One candidate at a time, PBEsol calculations in VASP 6.6.1 give the formation energy of 8 crystals of space group P6_3cm, with the aim of reaching -2.25 eV/atom within 0.03 eV/atom.

For every candidate, the mean atomic mass is known in advance. The values are as follows.

```
candidate  mean atomic mass (u)
BaMnO3                       48
YGaO3                        41
Li8GeO6                      15
ScGaO3                       33
Li8SiO6                      12
Li8SnO6                      18
LuGaO3                       59
Li8TiO6                      13
```

Since earlier results for crystals of space group P6_3cm show that those with a higher mean atomic mass mostly have a lower formation energy, the mean atomic mass of each candidate offered a guide to where its formation energy would lie.

Starting with LuGaO3, the calculation gives -2.82 eV/atom.

The result is too low. Turning to a lower mean atomic mass, the next candidate is ScGaO3 (33 u), which gives -2.82 eV/atom.

This is below the target, and Li8SiO6 is chosen next for its lower mean atomic mass of 12 u. It yields -2.23 eV/atom.

This matches the target of -2.25 eV/atom, so the search stops with this crystal.